We want to find the biaxial strain in the (010) plane at which ZnSiO3 (Imm2) has an in-plane stress of 3.532 GPa, give or take 0.800 GPa. To find it, we run rigid-ion Morse calculations in LAMMPS. The available settings are limited to -2, -1, +1 and +2 %.

We start at −2 % and get −9.344 GPa. Our current value is too low, and more stretching needs more tensile stress. The search therefore moves to −1 %, which gives −4.415 GPa. The last two runs, joined by a straight line, put the target at roughly +0.6 %. At +1 %, the closest setting to that, the result is 3.840 GPa. The result falls within the tolerance, so the search is finished after three runs.